Using the unnamed code with PBE+D3(BJ)-ATM, we look for the shear strain between [100] and [010] at which the minimum direct gap of Ba2HfTiO6 (Pmm2) comes to 2.62 eV, to within 0.01 eV. Runs are possible only at 0, +1.5, +3 and +4.5 %.

With 0 % as the starting point, the value is 2.74 eV. Too high: that was the outcome of the first run, made at the end of the available range. With the search now confined to one side, +3 % is tried next and gives 2.68 eV. That step went the right way but not far enough, so +4.5 % is next. It gives 2.62 eV. That meets the target of 2.62 eV: +4.5 %, with 2.62 eV, after three runs.